### Searching crystals of three elements for a target elastic constant C44

Which of 12 crystals of three elements has an elastic constant C44 of 46 GPa, within 3 GPa? We calculate the elastic constant C44 one candidate at a time with optB88-vdW in VASP.

The table below lists the volume per atom for every candidate, taken from earlier calculations.

| candidate | structure | volume per atom (Å³) |
|---|---|---|
| AlRu2Mo | Heusler | 14.303 |
| TaAlRu2 | Heusler | 14.768 |
| SrTiO3 | cubic perovskite | 12.095 |
| TaNbW2 | Heusler | 16.970 |
| Ba3PbO | Pm-3m | 33.397 |
| TaW2Mo | Heusler | 16.474 |
| Sn2TeSe | R-3m | 30.245 |
| Pb3SeS2 | P-3m1 | 27.712 |
| SnPbO3 | cubic perovskite | 13.821 |
| GaBP2 | P-4m2 | 15.935 |
| Al4PN3 | P-43m | 12.785 |
| TiPtSi | half-Heusler | 17.125 |

Earlier results give us a hint for crystals of three elements. Those whose volume per atom is larger mostly have an elastic constant C44 that is lower, so we pick candidates with that in mind. For SrTiO3, the first candidate, we obtain 114 GPa. Since the result is above the target, we pick a crystal with a larger volume per atom, namely Sn2TeSe (30.245 Å³). It gives 45 GPa. That is a hit: Sn2TeSe gives 45 GPa, close enough to 46 GPa, found after two runs.